### Screening point defects in crystals that contain niobium by change in volume per atom

Using VASP 6.6.1 with r2SCAN+D3(BJ), candidates from 11 point defects in crystals that contain niobium are calculated one by one until the change in volume per atom matches -1.42 % within 0.10 %. The table below lists the distance to the site's neighbours of every candidate, taken from earlier calculations.

| candidate | crystal structure | defect | mean distance to neighbours (Å) |
|---|---|---|---|
| NbWSe2S2 | P-6m2 | F-doped, cell of 24 atoms | 2.291 |
| NbMoSe3S | P3m1 | Cl-doped, cell of 36 atoms | 2.545 |
| NbCl3O | P-42_1m | 25% N | 1.973 |
| NbBr4 | C2/m | 4.17% Te | 2.696 |
| NbSn2S6 | P-3m1 | As-doped, cell of 36 atoms | 2.594 |
| NbMoSeS3 | P3m1 | 16.7% Cl | 2.566 |
| NbMo3Se4S4 | Pm | 12.5% Sb | 2.858 |
| NbTe2 | CdI2 type | 25% Bi | 2.993 |
| Nb2W2Se7S | Pm | 7.14% Sb | 2.903 |
| NbWSe4 | P-6m2 | Cl-doped, cell of 24 atoms | 2.499 |
| Nb2W2SeS7 | P3m1 | 14.3% Sb | 3.001 |

Earlier results for point defects in crystals that contain niobium show that those with a larger distance to the site's neighbours mostly have a larger change in volume per atom, and this guides the choice. Starting with NbMo3Se4S4 with 12.5% Sb, the result is 1.43 %. The result is too high, so the search moves to a smaller distance to the site's neighbours. For F-doped NbWSe2S2, with 2.291 Å, the value is -1.35 %. The search among the candidates therefore ends with this crystal, whose result lies within the tolerance.